For Ga7Te10 (R32), we look for the pressure giving a minimum direct gap of 1.169 eV, accepting results within 0.006 eV. The calculations use rSCAN in VASP. Structural relaxation was carried out separately, using r2SCAN, before the properties were calculated. Calculations can be carried out only at 0, 2, 4, 6 and 8 GPa, so any answer is restricted to these settings.

At 2 GPa, the initial run yields 1.141 eV.

Since the value is too low and one run gives no sense of direction, 0 GPa is tried next. The result is 1.169 eV. The result is close enough to 1.169 eV, and the search stops here after two runs.